We search 10 crystals that contain tantalum for a volume per atom of 9.93 Å³, within 0.30 Å³, calculating one candidate after another with PET-OMAD-S in UPET 0.3.1.

We already have the mean atomic mass of each candidate, shown below.

```
candidate	mean atomic mass (u)
Ta6Si2B (P-62m)	128.08
TiTa2NbN4 (P2/m)	69.84
TaWC2 (Imma)	97.20
TaGe2 (I4/mmm)	108.74
HfTaSi2 (Cmmm)	103.90
Li2TaVO6 (R-3)	34.18
Ta2Ag (Fmmm)	156.59
TaAs (WC type)	127.94
Ta2Nb2CN (P3m1)	95.62
Ta2WMo2 (C2/m)	147.53
```

Among crystals that contain tantalum, a higher mean atomic mass has mostly gone with a larger volume per atom in earlier results. That guides which candidate we try.

We start with TaGe2: 15.92 Å³. Above the target, so a lower mean atomic mass is next: Li2TaVO6 with 34.18 u. Result: 9.81 Å³. That matches the target 9.93 Å³ within the tolerance, so this is the crystal we wanted.